I want to find the biaxial strain in the (001) plane at which Sr2TiRuO6 (I4/m) has a volume per atom of 12.465 Å³, within 0.010 Å³. For this I use PBE in VASP 6.6.1. For this question I work with the settings -0.5, 0, +0.5 and +1 % only, because those are the ones at which a run can be done.

To start, I take 0 % and get 12.298 Å³. The value so far is too low. Since stretching a crystal usually gives it more volume, I move to +0.5 %, which gives 12.377 Å³. A linear estimate based on the last two runs points to about +1.06 %. At +1 %, the nearest available setting, the result is 12.459 Å³. That is within the tolerance, so I stop here.

I collect every run from the steps above in the following table, in the order in which they were made.

| strain (%) | volume per atom (Å³) |
|---|---|
| 0 | 12.298 |
| 0.5 | 12.377 |
| 1 | 12.459 |